### Target band gap of PtS2 (single layer): determination of the biaxial strain in its plane

Calculations with rSCAN in GPAW 26.7.0 determine the biaxial strain in its plane at which the band gap of PtS2 (single layer) comes to 2.012 eV, within 0.020 eV. Runs can be performed at 0, +1.2, +2.4 and +4.8 % and at no other setting.

At +1.2 %, the first result is 1.929 eV. The value is too low. With only one run, the direction is unknown, so +2.4 % is tried next and gives 1.835 eV. A linear estimate from the last two runs puts the target near +0.1 %. The closest setting available is 0 %, which gives 2.010 eV. With 2.010 eV at 0 %, the target is reached after three runs.